## Adjusting the thickness of a film with (110) faces until WO2 (P4_2/mnm) has the wanted density of states near the Fermi level

The question is at which thickness of a film with (110) faces the density of states near the Fermi level of WO2 (P4_2/mnm) reaches 0.42 states/eV per atom, within 0.01 states/eV per atom. I answer it with PBEsol calculations in the unnamed plane-wave code. I can run the calculations at 3.5, 7, 10.5 and 14 Å and at no other settings.

At 14 Å, the first run comes out at 0.32 states/eV per atom.

A value below the target came from the very first run, which used an extreme setting. Only the settings on the opposite side are left, and 7 Å is tried next, giving 0.42 states/eV per atom.

That result is close enough to 0.42 states/eV per atom, and the search ends after two runs.